The aim is to find the share of Ti replaced by Ta at which the lattice parameter c of Ti10Ga6C (P-31m) reaches 5.291 Å, within 0.001 Å. This is determined by calculations with r2SCAN+SOC in the unnamed plane-wave code. Calculations are available only at 0, 3.33, 5 and 10 %.

The first run, at 10 %, gave 5.309 Å. A value that was too high was obtained with the first run, which used an extreme setting. Settings on one side only are left to be tried. 3.33 % was run next and yielded 5.297 Å.

The last step went in the right direction but not far enough, so the next run was made further on, at 0 %. It gave 5.291 Å. With this result inside the tolerance, the search was concluded after three runs.